## Biaxial strain in the (0001) plane needed to reach a target mean nearest-neighbour distance in Pd6SiGe2 (P-6)

At which biaxial strain in the (0001) plane does the mean nearest-neighbour distance of Pd6SiGe2 (P-6) reach 2.4836 Å, within 0.0004 Å? This is answered here by calculations with r2SCAN in GPAW 26.7.0. The runs were limited to 0, +0.5, +1 and +1.5 %, and any answer has to be chosen from among these settings.

The search starts at 0 %, and the value there is 2.4814 Å. Because stretching a crystal usually moves its atoms apart, a result that is too low tells us which side to search on. The next run uses +0.5 % and gives 2.4835 Å. That result is close enough to the target of 2.4836 Å, and no further runs are needed.